At which biaxial strain in the (010) plane does ZrMoO5 (Pm) reach a minimum direct gap of 1.554 eV, to within 0.040 eV? This is settled by PBEsol calculations run in VASP. Only -2, -1, 0, +1 and +2 % are available as settings for the runs.

First run at -1 %: 0.934 eV. This falls short of the target, but a single result does not fix the direction, so the second calculation is placed at +1 %. It comes out at 1.329 eV. The target should fall at about +2.1 %, going by a straight line through the last two runs. +2 % is the nearest available choice and gives 1.555 eV. That is within tolerance, so the search stops here.

Every run mentioned above appears in the table below, in run order.

| strain (%) | minimum direct gap (eV) |
|---|---|
| -1 | 0.934 |
| 1 | 1.329 |
| 2 | 1.555 |